Screening palladium-doped crystals that contain gold by change in volume per atom

Which of 9 palladium-doped crystals that contain gold has a change in volume per atom of −0.458 %, within 0.030 %? We calculate the change in volume per atom one candidate at a time with r2SCAN in VASP 6.6.1.

The candidates and their distances to the site's neighbours, known from earlier calculations, appear in the table.

```
candidate  crystal structure                      defect  mean distance to neighbours (Å)
LaAl3Au                 I4mm  Pd-doped, cell of 25 atoms                           2.4854
Zr3Au                  Pm-3n  Pd-doped, cell of 32 atoms                           3.0646
MgAu               CsCl type  Pd-doped, cell of 32 atoms                           2.8022
SrAuSi3                 I4mm  Pd-doped, cell of 25 atoms                           2.4398
AuSb2                   Pa-3  Pd-doped, cell of 24 atoms                           2.7157
Au2P3                   C2/m  Pd-doped, cell of 30 atoms                           2.3190
Cu3Au             Cu3Au type  Pd-doped, cell of 32 atoms                           2.6172
ZrAu2                 I4/mmm  Pd-doped, cell of 27 atoms                           2.8956
Li2AuGe                F-43m  Pd-doped, cell of 32 atoms                           2.6199
```

The search relies on earlier results for palladium-doped crystals that contain gold, in which a larger distance to the site's neighbours mostly comes with a larger change in volume per atom.

The first candidate is Pd-doped MgAu, and its change in volume per atom comes out at −0.690 %. The result is too low, so we move to a crystal with a larger distance to the site's neighbours: Pd-doped ZrAu2, with 2.8956 Å. It gives −0.472 %. This crystal is the one the search looks for, so it ends here.